For KLiTa2O6 (R32), the pressure is sought that gives a volume per atom of 12.15 Å³ to within 0.03 Å³. Each setting is evaluated with PBE in CP2K. Calculations are available only at 0, 1.5, 3 and 4.5 GPa, so the question can be answered only for these settings.

At 0 GPa, the initial calculation yields 12.23 Å³. As the result is too high and pressure lowers the volume per atom, the search moves to 3 GPa. That run gives 11.96 Å³. A linear estimate based on the last two results gives about 0.9 GPa. At 1.5 GPa, the nearest available setting, the value is 12.09 Å³. The target 12.15 Å³ falls between the results for 0 GPa and 1.5 GPa, which are adjacent settings. Both miss the tolerance. Closest: 1.5 GPa, at 12.09 Å³. A straight line between the two results crosses the target near 0.9 GPa.